The volume per atom of YScN2 (P4/mmm) should reach 12.74 Å³, within 0.02 Å³. The strain along [100] under uniaxial stress needed for this is found from PBEsol calculations in VASP. Calculations are available only at the following settings: -4.5, -3, -1.5 and 0 %.

A first run is made at −4.5 %. It gives 12.50 Å³. The result is too low, and because stretching a crystal usually gives it more volume, the next setting is −3 %. It yields 12.61 Å³.

A linear estimate from the last two runs points to about −1.2 %. The closest setting available is −1.5 %, which gives 12.73 Å³. With this value inside the tolerance, the search is complete after three runs.

The runs appear in the table below in the order in which they were carried out.

| strain (%) | volume per atom (Å³) |
|---|---|
| −4.5 | 12.50 |
| −3 | 12.61 |
| −1.5 | 12.73 |